We search for the biaxial strain in the (001) plane that brings the density of TiNbGa2 (Pmmm) to 7.760 g/cm³ within 0.010 g/cm³, using LDA in GPAW. Runs are available at -2.25, -1.5, -0.75 and 0 % and at no other setting.

At 0 %, the first calculation yields 7.680 g/cm³. It is known that stretching a crystal usually lowers its density. As the present result is too low, the search continues with −0.75 % and finds 7.754 g/cm³. The value is close enough to the target, so the search concludes after two runs.